### Finding the pressure that gives AlWMo (Imm2) a chosen density

This search looks for the pressure that gives AlWMo (Imm2) a density of 11.562 g/cm³, to within 0.040 g/cm³. Each run is a PBE calculation in CP2K. The possible settings are 0, 4, 8 and 16 GPa. Values between them were not calculated.

At 4 GPa, the first result is 11.039 g/cm³.

So far the value was too low. The search moved to 16 GPa because pressure raises the density. This run gave 11.570 g/cm³.

The value is within the tolerance of the target, so the search stopped.

Between the runs, an interpolation puts exactly 11.562 g/cm³ at about 15.82 GPa.